Finding the biaxial strain in the (001) plane that gives BaTe (rock salt) a target minimum direct gap

The search looks for the biaxial strain in the (001) plane that brings the minimum direct gap of BaTe (rock salt) to 1.873 eV within 0.010 eV, using revPBE calculations in PySCF 2.15.1. Geometries were relaxed with PBEsol in a preceding step. Each run must use one of the following settings: -2, -1, 0, +1 and +2 %.

The first run, at +1 %, gives 1.963 eV. The result lies above the target, and a single run gives no direction. The run at -1 % gives 1.867 eV. The tolerance is met, which completes the search after two runs.